### AlGaW6 (Pm-3): strain along [110] under uniaxial stress required for a target volume per atom

Calculations with PET-MAD-S 1.6 in UPET serve to find the strain along [110] under uniaxial stress at which the volume per atom of AlGaW6 (Pm-3) equals 15.491 Å³ within 0.020 Å³. No settings other than -2.4, -1.2, 0, +1.2 and +2.4 % were accessible to the calculations.

The search starts at +1.2 %, which gives 15.449 Å³. The value so far is too low. Since stretching a crystal usually gives it more volume, the next setting is +2.4 %, which gives 15.531 Å³. The target of 15.491 Å³ lies between the results for the neighbouring settings +1.2 % and +2.4 %, yet neither comes within the tolerance. The closer is +2.4 %, with 15.531 Å³, and a straight line between the two results reaches the target at about +1.8 %.